Selecting a crystal from the crystals that contain iodine by its formation energy

The aim was to identify, among 11 crystals that contain iodine, a crystal whose formation energy is -0.6903 eV/atom to within 0.0300 eV/atom, with each candidate calculated in turn by TPSS in VASP.

The mean nearest-neighbour distance of each candidate is known from earlier calculations and is listed in the following table.

<table>
<tr><th>candidate</th><th>structure</th><th>mean nearest-neighbour distance (Å)</th></tr>
<tr><td>Na4I3Br</td><td>Pm-3m</td><td>3.2105</td></tr>
<tr><td>NaGeI3</td><td>cubic perovskite</td><td>3.1643</td></tr>
<tr><td>MgAlSe2I</td><td>P2/m</td><td>2.6119</td></tr>
<tr><td>Li6I3N</td><td>P-3m1</td><td>2.4824</td></tr>
<tr><td>TlGeI3</td><td>cubic perovskite</td><td>3.1583</td></tr>
<tr><td>KGeI3</td><td>cubic perovskite</td><td>3.1891</td></tr>
<tr><td>CsPbI3</td><td>cubic perovskite</td><td>3.4654</td></tr>
<tr><td>Cs3SbAsI9</td><td>P3m1</td><td>3.1773</td></tr>
<tr><td>CsBaI3</td><td>cubic perovskite</td><td>3.6905</td></tr>
<tr><td>RbGeI3</td><td>cubic perovskite</td><td>3.2019</td></tr>
<tr><td>BaPbAsI</td><td>Pmm2</td><td>3.0657</td></tr>
</table>

For crystals that contain iodine, earlier results indicate that the formation energy is mostly lower where the mean nearest-neighbour distance is larger. We use this to guide the choice.

Calculated first, RbGeI3 has a formation energy of -0.9090 eV/atom. The value lies below the target, and the next candidate, TlGeI3, has a smaller mean nearest-neighbour distance of 3.1583 Å. It yields -0.4803 eV/atom. As the result is too high, KGeI3 was taken next because of its larger mean nearest-neighbour distance, 3.1891 Å, and it gives -0.8675 eV/atom. With the result below the target, we turned to NaGeI3, whose mean nearest-neighbour distance of 3.1643 Å is smaller, and found -0.6700 eV/atom. This crystal is therefore the one that was looked for, and the search ends after four runs.